At which strain along [010] under uniaxial stress does the mean nearest-neighbour distance of Nb3WO8 (Immm) reach 1.995 Å, within 0.001 Å? This is answered by calculations with PBEsol in VASP. Only the settings -1.5, -1, -0.5 and 0 % can be computed.

The search starts at -1 %. The result there is 1.992 Å.
The current value is too low, and stretching a crystal usually moves its atoms apart. Accordingly, -0.5 % is chosen next. It gives 1.995 Å.
This agrees with the target of 1.995 Å to within the tolerance, which ends the search after two runs.